## Search over pressure for a given volume per atom of ReMo (Cmm2)

The runs below seek the pressure at which ReMo (Cmm2) has a volume per atom of 15.17 Å³, within 0.03 Å³. All of them were carried out with PBE in VASP. The settings available for runs are 0, 3, 6 and 9 GPa, and each run uses exactly one of them.

The first run, at 9 GPa, gives 14.99 Å³. The value so far was too low, and since pressure lowers the volume per atom, the search moved to 6 GPa, which gave 15.12 Å³. Moving in the same direction as before, since the previous step fell short, the next run at 3 GPa yields 15.26 Å³. Between the neighbouring settings 3 GPa and 6 GPa the result passes the target of 15.17 Å³, but neither of them lands within the tolerance, and no setting satisfies the search. The nearest result belongs to 6 GPa, with 15.12 Å³. Interpolating linearly between the two gives an estimate of about 4.9 GPa.